The question is which of 11 rhenium-doped crystals reaches a maximum gap near the Fermi level of 2.51 eV, within 0.06 eV. Candidates are calculated one after another using HSE06 in the unnamed plane-wave code.

The candidates, with change in volume per atom as known from earlier calculations:

```
candidate   crystal structure                      defect  change in volume (%)
SiO2                 P4_2/mnm  Re-doped, cell of 48 atoms                  2.58
SiC                    P6_3mc  Re-doped, cell of 32 atoms                  2.16
ScTaO4                   P2/c  Re-doped, cell of 24 atoms                 -0.32
Cu2ZnSnSe4              I-42m  Re-doped, cell of 40 atoms                 -1.06
ZrO2                 P4_2/nmc  Re-doped, cell of 48 atoms                 -1.16
Si3N4                    P31c  Re-doped, cell of 28 atoms                  3.06
SnS2                    Fd-3m  Re-doped, cell of 24 atoms                 -1.11
GeTe                      R3m  Re-doped, cell of 54 atoms                 -1.65
SnS                      Pnma  Re-doped, cell of 32 atoms                 -1.00
InCuSe2                 I-42d  Re-doped, cell of 32 atoms                 -1.68
InP                  wurtzite  Re-doped, cell of 36 atoms                 -1.44
```

Among rhenium-doped crystals, a larger change in volume per atom has mostly gone with a larger maximum gap near the Fermi level in earlier results, so that guides which candidate to try. A first calculation for Re-doped Cu2ZnSnSe4 gives 0.66 eV. That is below the target, so the next candidate should have a larger change in volume per atom: Re-doped SiO2, whose change in volume per atom is 2.58 %. It gives 2.47 eV. That matches the target of 2.51 eV within the tolerance. Search done after two runs.